Which of 11 crystals of space group R3m has an effective hole mass of 0.70 mₑ, within 0.05 mₑ? The effective hole mass is calculated with PBE+D3(BJ) in VASP 6.6.1, one candidate at a time. From earlier calculations, the band gap is available for every candidate. These values are tabulated below.

```
candidate,band gap (eV)
CaMgPCl,1.90
KYI2F2,0.45
Bi3SbS6,0.44
BeGeS3,0.70
In2PBr,1.15
LiPNF,1.16
MoS2,0.77
LiAsNF,1.46
Bi2Te2S,0.60
Hf2BrN2Cl,2.00
LiSbNF,1.38
```

In earlier results for crystals of space group R3m, the effective hole mass is mostly larger where the band gap is larger. This was taken as a guide for the search among crystals of space group R3m. Bi2Te2S is calculated first: 0.16 mₑ. Since the result is too low, LiPNF follows, its band gap being larger at 1.16 eV. It gives 1.58 mₑ. From a straight line through the latest two points, a band gap of about 0.81 eV is expected. MoS2 (0.77 eV) is calculated next: 0.68 mₑ. This matches the target within the tolerance, and the search ends with this crystal.